Finding the biaxial strain in the (001) plane at which the mean nearest-neighbour distance of SiO2 (I4/mmm) is 1.607 Å, within 0.001 Å, took several Vashishta calculations in LAMMPS, which I describe below. I should add that I can only run the calculations at 0, +0.5, +1 and +1.5 % and at nothing in between.

My starting point was 0 %, and the result there was 1.604 Å.

Since the value was too low and stretching a crystal usually moves its atoms apart, the sensible next step was +0.5 %. It gave 1.608 Å. Since this lies within the tolerance, the search was complete after two runs.